**Crystals of three elements: selection by minimum direct gap**

Question: which of 11 crystals of three elements has a minimum direct gap of 4.16 eV, within 0.20 eV? The minimum direct gap is calculated with r2SCAN+D3(BJ)-ATM in the unnamed plane-wave code, one candidate at a time.

For all candidates the mean atomic mass is available in advance, as listed below.

```
candidate         mean atomic mass (u)
SrCaO2 (P4/mmm)                  39.92
GaInF6 (R-3)                     37.32
ScNbO4 (P-4m2)                   33.64
Zr4GeO10 (Immm)                  39.83
Si3SnO8 (Immm)                   27.58
CuScO2 (R-3m)                    35.12
Ga3SbAs2 (I-4m2)                 80.13
CuSbCl4 (C2/m)                   54.52
GaCuSe2 (I-42d)                  72.80
KBrO3 (R3m)                      33.40
GaIn3Se4 (Cm)                    91.26
```

For crystals of three elements, earlier results indicate that the minimum direct gap is mostly smaller when the mean atomic mass is higher. This is used to select candidates.

GaCuSe2 is taken first. Result: 0.62 eV. Below target, so the next choice is Si3SnO8, with a lower mean atomic mass of 27.58 u. It yields 4.63 eV. A straight line through the last two results puts the target at a mean atomic mass of about 32.88 u. Of the remaining candidates, KBrO3 comes nearest (33.40 u). It gives 4.12 eV. This is within the tolerance of the target, so this crystal is the one sought.